# ZrS2 (CdI2 type): choosing the number of layers to obtain a given ionisation energy

For ZrS2 (CdI2 type), the aim is an ionisation energy of 7.098 eV, within 0.008 eV, and the quantity to be varied is the number of layers. The calculations were carried out at the HSE06 level in Quantum ESPRESSO. All structures had been relaxed beforehand at the r2SCAN+D3(BJ) level. Calculations are, however, available only at 1, 2, 3 and 5 layers, so the answer must be drawn from these settings alone.

We begin at 5 layers, which gives 6.969 eV.

At the extreme setting tried first, the value came out too low. This leaves only the settings on one side of it, and of these 2 layers is the next to be tried, yielding 7.102 eV. This agrees with the target of 7.098 eV to within the tolerance, and the search ends after two runs.